Among 9 crystals of two elements, the one with a density of 5.8 g/cm³ is to be found, to within 0.2 g/cm³. The candidates are calculated one at a time in the unnamed plane-wave code with PBEsol. Before the search is started, the mean atomic mass is known for every candidate, as shown below.

| candidate | mean atomic mass (u) |
|---|---|
| HfSi (Pnma) | 103.3 |
| Au2Ge (I4_1/amd) | 155.5 |
| AuO (C2/c) | 106.5 |
| Ge9Sn (R3m) | 77.2 |
| In2Co (Fddd) | 96.2 |
| LiIn2 (CdI2 type) | 78.9 |
| VC (Cmcm) | 31.5 |
| VO2 (rutile) | 27.6 |
| MnPd2 (Pnma) | 89.3 |

The choice of candidates can be guided by earlier results for crystals of two elements. In those, the density was mostly higher when the mean atomic mass was higher.

The first candidate is Ge9Sn, for which a density of 5.3 g/cm³ is obtained. The result lies below the target. For this reason LiIn2 is taken next, as its mean atomic mass is higher (78.9 u). A value of 5.9 g/cm³ is obtained. With this crystal the target is reached, so no further candidates need to be calculated.